Which of 8 crystals that contain tellurium has a band gap of 0.64 eV, within 0.10 eV? To answer this, HSE06 calculations in the unnamed code were run for one candidate at a time. Before these calculations, the structures were relaxed with r2SCAN. The candidates and their known mean atomic masses are listed below.

| candidate | structure | mean atomic mass (u) |
|---|---|---|
| ReTeS | F-43m | 115.3 |
| Zn3BeTe4 | P-43m | 89.4 |
| GeBi2Te4 | I-4m2 | 143.0 |
| PdTe | NiAs type | 117.0 |
| ZnTe | wurtzite | 96.5 |
| Sc2GeTe4 | I-4m2 | 96.1 |
| GeSb2Te4 | I-4m2 | 118.1 |
| MgTe | zinc blende | 76.0 |

Among crystals that contain tellurium, a higher mean atomic mass had mostly gone with a smaller band gap in earlier results. The search used this as a guide, within crystals that contain tellurium only. The search began with Zn3BeTe4, which gave 2.73 eV. Since the value exceeded the target, GeSb2Te4 was chosen for its higher mean atomic mass of 118.1 u. Its result was 0.00 eV. The last two results, joined by a straight line, pointed to a mean atomic mass of about 111.4 u. Among the remaining crystals, ReTeS was closest at 115.3 u, giving 0.57 eV. This was the crystal sought, and the search for 0.64 eV ended after three runs.